For Li16Nb2N8O (R-3) we search for the biaxial strain in the (11-20) plane that gives an in-plane stress of 1.03 GPa within 0.30 GPa. Each run is a PBE calculation in Quantum ESPRESSO 7.5. Calculations can be done at -1.5, -0.75, +0.75 and +1.5 %, and at no other setting.

At -0.75 % the result is -1.31 GPa.

Our last value was too low, and since more stretching needs more tensile stress, we know where to look next. The run at +0.75 % gives 1.21 GPa. The result lies within the tolerance, and we stop the search at this point.